The density of Sc2GaInS6 (Cm) should come to 3.63 g/cm³, within 0.01 g/cm³. Runs with PBEsol in VASP search for the biaxial strain in the (001) plane that gives it. Settings are limited to -2, -1, 0, +1 and +2 %.

At +2 %, the first run gives 3.59 g/cm³.
The value so far is too low. Since stretching a crystal usually lowers its density, the next run uses +1 %, which gives 3.63 g/cm³.
With this result inside the tolerance, the search is complete.